The aim was to find the thickness of a film with (001) faces that brings the work function of YSb (rock salt) to 4.196 eV, within 0.010 eV. The calculations used PBEsol in Quantum ESPRESSO 7.5. The accessible settings are restricted to 9.2, 12.2, 15.3 and 18.4 Å.

We started at 15.3 Å and obtained 4.225 eV. Since one run alone gives no direction and the value was too high, a second run followed at 9.2 Å. It yielded 3.951 eV. Since the results at 9.2 Å and 15.3 Å bracket the target, we next ran at 12.2 Å, which lies between them, and obtained 4.195 eV. This meets the tolerance. In total, the search required three runs.